We're searching for the pressure that gives Mg2ZnC3N6 (C2/m) a volume per atom of 9.397 Å³, plus or minus 0.070 Å³, by running HSE06 in the unnamed code at several settings. We can only run the calculation at a fixed set of settings, namely 0, 4, 8 and 16 GPa.

So first we try 0 GPa. That gives 10.859 Å³.

The current value is too high. It is known that pressure lowers the volume per atom. Following that, the next setting is 4 GPa, with a result of 10.459 Å³.

A linear estimate from the last two points puts the target near 14.6 GPa. So we go to 16 GPa, the closest available setting, and get 9.362 Å³.

This is close enough to the target of 9.397 Å³, and we can stop.